Among 13 crystals of three elements, we want one with a formation energy of -0.72 eV/atom, give or take 0.05 eV/atom. The calculations use PBE in CP2K 2026.2 and treat one candidate per run.

For each candidate, the mean nearest-neighbour distance is already available from earlier calculations. The values are as follows.

```
candidate,structure,mean nearest-neighbour distance (Å)
CdSeO4,Cmcm,1.791
LiZn2Ru,Heusler,2.615
CaSc2Si2,P4mm,2.695
Sn4SeS7,R3m,2.631
LaNbO4,I4_1/a,1.985
Rb4SnO4,P-1,2.386
Ni5PtSi3,Amm2,2.301
Y2Al3N5,Immm,2.140
TaTeO,Pmn2_1,2.309
GeSnO4,P2/c,1.936
Ti2SiGe3,Pc,2.603
MnCdS2,I-42d,2.439
AlGa4N5,C2/m,2.099
```

For crystals of three elements, earlier results suggest that the formation energy is mostly higher when the mean nearest-neighbour distance is larger. The choice of candidates follows this trend.

First up is Rb4SnO4, with a result of -1.38 eV/atom.

Since the value is too low, we pick LiZn2Ru, whose mean nearest-neighbour distance is larger at 2.615 Å. The calculation gives -0.11 eV/atom.

Fitting a straight line to the last two results places the target at a mean nearest-neighbour distance of about 2.505 Å. MnCdS2, at 2.439 Å, is the closest of those left, and its result is -0.74 eV/atom.

That settles it after three runs: this crystal is the one we were looking for.